# Searching crystals of space group R-3m for a target density

Search among 13 crystals of space group R-3m for a density of 11.2 g/cm³ within 0.5 g/cm³, calculating one candidate at a time with PBEsol in GPAW 26.7.0.

Each candidate with its known mean atomic mass:

```
candidate	mean atomic mass (u)
NiAu	127.83
Fe2SbBr	78.34
AlCuS2	38.66
AlCu4	56.23
Nb2FePt3	137.82
CsBiF4	69.65
AlW3	144.63
LiAu	101.95
Ga4Br7	76.20
SrGaAg2	93.27
AgSbSe2	96.89
NaCrS2	34.78
AgAu	152.42
```

For crystals of space group R-3m, earlier results link a higher mean atomic mass mostly to a higher density, which guides the next choice. AlW3 first: 15.5 g/cm³. To bring the result down, AgSbSe2 was tried, having a lower mean atomic mass of 96.89 u. It gives 7.1 g/cm³. By a straight line through the last two points, the target lies near 120.19 u in mean atomic mass. NiAu (127.83 u) is nearest and gives 15.0 g/cm³. The last two results, joined by a straight line, reach the target at a mean atomic mass of approximately 112.95 u. The next candidate is therefore LiAu (101.95 u), giving 10.9 g/cm³. This is the crystal sought, found after four runs.